This section searches 8 crystals that contain boron for one with an elastic constant C33 of 97.1 GPa. A deviation of 10.0 GPa is allowed. Each candidate is calculated separately with PBE in VASP.

We begin with known values. The following table gives the mean nearest-neighbour distance of each candidate from earlier calculations.

```
candidate  structure  mean nearest-neighbour distance (Å)
BaZn2B2       I4/mmm                               2.4297
InBPN            R3m                               1.8232
B3P2N           P3m1                               1.7808
InBPN           P3m1                               1.8283
Sc2BN3        I4/mmm                               1.6616
ZrB2          P6/mmm                               2.0699
B4Sb2AsP       P-42m                               2.0957
GaBSbAs         P3m1                               2.3388
```

We use a trend to guide the search. For crystals that contain boron, earlier results link a larger mean nearest-neighbour distance to a lower elastic constant C33 in most cases. The first crystal to be calculated is B3P2N. It gives 562.2 GPa. Since the value is too high, the search moves to a larger mean nearest-neighbour distance. The next candidate is BaZn2B2, with 2.4297 Å. It gives 93.1 GPa. This crystal meets the target. No further candidates need to be checked.